A target lattice parameter a among crystals of the CdI2 type

Goal: among 9 crystals of the CdI2 type, one with a lattice parameter a of 2.755 Å, within 0.040 Å. The lattice parameter a is calculated per candidate with vdW-DF-cx in SIESTA 5.4.2.

The mean atomic mass of every candidate is already known and is listed below.

```
candidate	mean atomic mass (u)
ZrS2	51.78
SnS2	60.94
SnTe2	124.64
SnSe2	92.22
HfS2	80.87
CoN2	28.98
CoO2	30.31
TiS2	37.33
TiSe2	68.60
```

Earlier results for crystals of the CdI2 type show that those with a higher mean atomic mass mostly have a larger lattice parameter a. This guides the choice of the next candidate.

The first candidate is TiS2. Its lattice parameter a comes out as 3.378 Å.

The value is too high. CoN2, with a lower mean atomic mass of 28.98 u, comes next and gives 2.728 Å.

This crystal is the one that was looked for, and the search ends.